## Which share of Mo replaced by Ta gives the lattice parameter a we want for MoN (WC type)

We want the share of Mo replaced by Ta at which MoN (WC type) has a lattice parameter a of 2.96 Å, to within 0.01 Å. To find it we run RPBE in Quantum ESPRESSO at several settings. The setup allows runs at 0, 33.3, 66.7 and 100 % and at nothing in between.

Starting point: 0 %, which gives 2.88 Å. Because the first run already used an extreme setting and its value was too low, the search can only move in one direction. We tried 33.3 % next, which gives 2.92 Å. Drawing a straight line through the last two points puts the target near 67 %. So we go to 66.7 %, which gives 2.94 Å. Going further in the same direction, we run at 100 % and obtain 2.96 Å. That is close enough to 2.96 Å to count, so the search ends after four runs.